Here is a search problem. For AlSb (zinc blende), at which thickness of a film with (110) faces does the mean nearest-neighbour distance come to 2.671 Å within 0.001 Å? The runs use SevenNet-l3i5 in SevenNet. The available settings are limited to 4.4, 8.7, 13.1 and 17.4 Å.

We start at 8.7 Å. The result is 2.662 Å. Since the result is too low and one point says nothing about the trend, we also try 13.1 Å. This gives 2.671 Å. We are within the tolerance now, and the search stops.